Calculations with PET-OMAD-S in UPET 0.3.1 determine the biaxial strain in the (0001) plane at which Zr3Hf2TiN6 (P3m1) has a mean nearest-neighbour distance of 2.213 Å, to within 0.001 Å. The available settings are limited to -3.6, -2.4, -1.2 and 0 %.

The first run, at 0 %, gives 2.223 Å. The value is too high. Since stretching a crystal usually moves its atoms apart, the next setting is -1.2 %, which gives 2.213 Å. This meets the target of 2.213 Å within tolerance, so no further runs are needed.